# Control of the minimum direct gap of SiO2 (P6_222) by the biaxial strain in the (11-20) plane

For SiO2 (P6_222), the biaxial strain in the (11-20) plane is sought at which the minimum direct gap comes to 7.433 eV within 0.010 eV. The runs use HSE06@PBE in GPAW. Relaxation of the crystal structures was done first, with PBE. Calculations are available only at the following settings: -0.8, 0, +0.8 and +1.6 %.

Starting at 0 %, the value comes out as 7.571 eV.

A second run is needed to find the direction, since the value is too high. At +0.8 % it gives 7.510 eV.

By a linear estimate, the target lies at about +1.81 %. The next run uses the nearest available setting, +1.6 %, and gives 7.431 eV.

The value falls inside the tolerance around the target, 7.433 eV, and the search ends.